At what biaxial strain in the (100) plane does the band gap of ScAlN2 (Pna2_1) come to 3.68 eV, within 0.02 eV? Calculations with HSE06 in the unnamed plane-wave code provide the answer. The structures used here had previously been relaxed with PBEsol. Only a fixed set of settings could be run, namely -2.25, -1.5, -0.75 and 0 %.

At 0 %, the first calculation yielded 3.80 eV. Since the first result, taken at the outermost setting, was too high, only one direction was left to explore. The next run used -1.5 % and returned 3.55 eV. A linear estimate from the last two results puts the target near -0.72 %. I used the closest available setting, -0.75 %, which gave 3.68 eV. This is within the tolerance, so the search ended there after three runs.